We have 15 crystals of three elements. We want one with a band gap of 1.3 eV, give or take 0.1 eV. Each candidate is calculated in turn with PBE in CP2K 2026.2. The geometries come from an earlier relaxation with r2SCAN. The candidates and their known mean atomic mass:

| candidate | structure | mean atomic mass (u) |
|---|---|---|
| CaPd2As2 | I4/mmm | 81 |
| GaAgTe2 | R-3m | 108 |
| Pb2Bi2O7 | Fd-3m | 86 |
| NbAlO4 | Cmmm | 31 |
| Y2Mg3Bi4 | P-43m | 121 |
| TaNbB2 | P-6m2 | 74 |
| PbSO3 | P2_1/m | 57 |
| Rb3NaH4 | Fmm2 | 35 |
| Sn2PbTe3 | P-3m1 | 138 |
| Si5SnC6 | Cm | 28 |
| LaLuO3 | P2_1/m | 72 |
| VCu3O4 | I-42m | 38 |
| TaNbN2 | Amm2 | 75 |
| MoTeO6 | P4/mbm | 40 |
| ZrAlCu2 | Heusler | 61 |

For crystals of three elements, mean atomic mass and band gap tend to move in opposite directions. A higher mean atomic mass mostly means a smaller band gap. This trend steers the search. We calculate Y2Mg3Bi4 first. Its band gap is 0.9 eV. The result is too low. GaAgTe2 has a lower mean atomic mass, namely 108 u. It comes out at 0.0 eV. GaAgTe2 did not behave as the rule of thumb predicts. Its result is further from the target. The mean atomic mass is only part of the picture. We are below the target. We pick a crystal with a lower mean atomic mass. That is TaNbN2, with 75 u, and it gives 0.0 eV. The last result is too low. So the next candidate has a lower mean atomic mass: VCu3O4, at 38 u. It gives 0.2 eV. Below the target, so we move to a lower mean atomic mass. NbAlO4 (31 u) yields 1.4 eV. The target was 1.3 eV. This crystal meets it, so the search stops here.